# Selecting among crystals of space group P-6m2 by their minimum direct gap

The aim is to find, among 9 crystals of space group P-6m2, a crystal whose minimum direct gap is 3.335 eV to within 0.100 eV. Candidates were calculated one after another using LDA in CP2K 2026.2. Before these calculations, all structures were relaxed with PBEsol.

The following table gives the previously known mean atomic mass for every candidate.

```
candidate  mean atomic mass (u)
Sc2AlGaO6                  28.3
YSc2AlO6                   30.2
TiZnIn2N4                  49.9
Sc2AlBiO6                  42.2
Sc2AlInO6                  32.8
Y2GaInO6                   45.8
Sc3AlN4                    27.2
Y2ScAlO6                   34.6
MgTiIn2N4                  44.7
```

For crystals of space group P-6m2, earlier results indicate that the minimum direct gap is mostly smaller where the mean atomic mass is higher. The choice of candidates follows this tendency. A first calculation on Sc2AlInO6 yields 2.685 eV. As the result falls short of the target, the search moves to a lower mean atomic mass. The next candidate, Sc2AlGaO6 (28.3 u), yields 3.312 eV. The result falls within the tolerance, so this crystal is the one that was looked for, and the search ends after two runs.